This search runs through 11 crystals of space group P1 one at a time, calculating the formation energy with MACE-MPA-0 in MACE, until one gives −2.65 eV/atom within 0.09 eV/atom.

Each candidate has a volume per atom from earlier calculations. These are listed below.

```json
[
  {"candidate": "Ga2Ag2SeS3", "volume per atom (Å³)": 23.57},
  {"candidate": "Al2Ga2SiGeO10", "volume per atom (Å³)": 12.04},
  {"candidate": "Li2Al2SiGe3O12", "volume per atom (Å³)": 10.84},
  {"candidate": "Cs2NaLiSiO4", "volume per atom (Å³)": 18.16},
  {"candidate": "Zn3Be3Te4Se2", "volume per atom (Å³)": 24.17},
  {"candidate": "GaAuGeTe3Se", "volume per atom (Å³)": 30.55},
  {"candidate": "Sc2AlIn3N6", "volume per atom (Å³)": 14.55},
  {"candidate": "ZrHf2Ge3N8", "volume per atom (Å³)": 12.73},
  {"candidate": "Al4Ga4Si3GeO20", "volume per atom (Å³)": 11.81},
  {"candidate": "GaInAg2TeSe3", "volume per atom (Å³)": 28.87},
  {"candidate": "ScAlGa2In4O12", "volume per atom (Å³)": 12.63}
]
```

The search is guided by earlier results for crystals of space group P1, in which a larger volume per atom mostly came with a higher formation energy.

The first candidate is ZrHf2Ge3N8. Its formation energy comes out as −0.65 eV/atom.

The value is too high. The candidate Al4Ga4Si3GeO20 has a smaller volume per atom, 11.81 Å³, and its result is −2.62 eV/atom.

The crystal meets the criterion, so no further candidate is needed. Total: two runs.